Which of 13 crystals of three elements has a degree of spin polarisation near the Fermi level of 34.0 %, within 3.0 %? We calculate the degree of spin polarisation near the Fermi level with PBE in PySCF, one candidate at a time. Before these calculations, the crystal structures were relaxed with PBEsol. The table below lists the mean atomic mass of each candidate, which is already known:

```
candidate         structure  mean atomic mass (u)
TbGaCd2             Heusler                 113.4
DyAuGe               P6_3mc                 144.0
Mn4Te3Se              P-6m2                  85.2
TaMnSi                P-62m                  88.0
NdAuPb             P6_3/mmc                 182.8
TaVCo4                F-43m                  77.9
FeCoPd2             Heusler                  81.9
Fe2Pd3Pt3              P4mm                 127.0
Mn2CoO3               P-3m1                  36.1
TaFe2W              Heusler                 119.1
Fe4Si3Sn                 R3                  53.3
BaRuO3     cubic perovskite                  57.3
TbGaAg2             Heusler                 111.1
```

To choose among the candidates, the search uses what earlier results show for crystals of three elements, namely that a higher mean atomic mass mostly comes with a higher degree of spin polarisation near the Fermi level.

For TbGaAg2, the first candidate, the calculated degree of spin polarisation near the Fermi level is 17.2 %.

The value falls short, so the search moves to a higher mean atomic mass. Fe2Pd3Pt3, at 127.0 u, returns 35.5 %.

So the search ends here, with the crystal it looks for.